Calculations with PBE in VASP 6.6.1 determine the biaxial strain in the (001) plane at which AlFe (CsCl type) has a maximum zone-centre phonon frequency without LO shift of 339 cm⁻¹, to within 1 cm⁻¹. Runs are available only at -0.8, 0, +0.8 and +1.6 %.

First run, at 0 %: 346 cm⁻¹. Above target, direction not yet known. A second run at +1.6 % yields 339 cm⁻¹. This is within tolerance. The search ends.